### Finding a crystal with a set formation energy among crystals that contain sodium

Which of 8 crystals that contain sodium has a formation energy of -1.674 eV/atom, within 0.050 eV/atom? The search answers this by calculating one candidate at a time with PBE in VASP 6.6.1.

The table shows the mean nearest-neighbour distance for each candidate. These values were obtained in earlier calculations.

| candidate | structure | mean nearest-neighbour distance (Å) |
|---|---|---|
| Na3LiBr3Cl | R3m | 2.600 |
| NaLuZr2O6 | Fm-3m | 2.227 |
| NaBiTeSe | R3m | 3.053 |
| NaLaAl2As2 | Pm | 2.707 |
| NaZrS2 | R3m | 2.676 |
| Na2VZnO4 | P-6m2 | 1.957 |
| Na4Tl3Cd | P-4m2 | 3.274 |
| NaLiIn2O2 | P4/mmm | 2.261 |

Within crystals that contain sodium, the formation energy is mostly higher where the mean nearest-neighbour distance is larger. This rule from earlier results directs the search.

The search starts with Na4Tl3Cd. The result is -0.130 eV/atom. The result is too high. So the search turns to a smaller mean nearest-neighbour distance. The choice is Na3LiBr3Cl, at 2.600 Å. Its result is -1.641 eV/atom. The target of -1.674 eV/atom is reached within the tolerance. This crystal is the answer, found after two runs.